Calculations at the PBEsol level in VASP are used here to find at which pressure the mean nearest-neighbour distance of YSb (rock salt) equals 3.037 Å, within 0.003 Å. Runs are possible only at the following settings: 0, 1.5, 3 and 4.5 GPa.

At 0 GPa, the first result is 3.059 Å.
So far the result is too high. It is known that pressure usually brings the atoms closer together. Following this, the search moves to 3 GPa and obtains 3.016 Å.
Using a straight line through the two latest results gives about 1.5 GPa, and the run at 1.5 GPa, the nearest setting, gives 3.037 Å.
Being within the tolerance, this result concludes the search.